The task is to find the pressure at which the volume per atom of SiO2 (P3_221) reaches 11.292 Å³, within 0.060 Å³. This is answered by calculations with LDA in VASP 6.6.1. The settings for which runs can be made are limited to 0, 1.5, 3 and 4.5 GPa. Values between or beyond these cannot be calculated.

A first run is made at 0 GPa. It gives 12.320 Å³. With the value too high, the choice of the next setting follows from physics: pressure lowers the volume per atom. The run at 3 GPa gives 11.470 Å³. The result moved toward the target without reaching it, so 4.5 GPa, further on, is tried next. The result is 11.165 Å³. The search ends without a setting that reaches 11.292 Å³ within the tolerance. Between the neighbouring settings 3 GPa and 4.5 GPa the target is crossed, but neither result is close enough. Of the two, 4.5 GPa comes closest with 11.165 Å³. Interpolating linearly gives about 3.9 GPa.